**Screening of crystals that contain cadmium for a target band gap**

Question: which of 12 crystals that contain cadmium has a band gap of 1.60 eV, within 0.10 eV? The band gap is calculated with TPSS in VASP 6.6.1, one candidate at a time. The calculations used structures previously relaxed with PBEsol.

The mean atomic mass of each candidate is already known:

| candidate | mean atomic mass (u) |
|---|---|
| Mg5Cd3S8 (Cmm2) | 45 |
| Cd3SeS2 (Cm) | 80 |
| Ta2Cd2O7 (Fd-3m) | 64 |
| CdPbSe2 (R-3m) | 119 |
| CdTe (wurtzite) | 120 |
| CdCu3O4 (Pm-3m) | 46 |
| Ba2CdHgS4 (Pmn2_1) | 89 |
| CdAl2O4 (spinel) | 33 |
| InCd2AgS4 (Pmn2_1) | 72 |
| Zn3Cd2Te2Se3 (R3m) | 91 |
| MnCdTe2 (Pmmm) | 106 |
| GaCd2AgS4 (Pmn2_1) | 66 |

In earlier results for crystals that contain cadmium, mean atomic mass and band gap mostly move in opposite directions, with a higher mean atomic mass corresponding to a smaller band gap. Candidates are chosen accordingly.

CdPbSe2 is taken first. Result: 0.49 eV. The value is below the target. The next candidate, Ba2CdHgS4, has a lower mean atomic mass (89 u) and gives 1.58 eV. This is within the tolerance of the target, so this crystal is the one sought.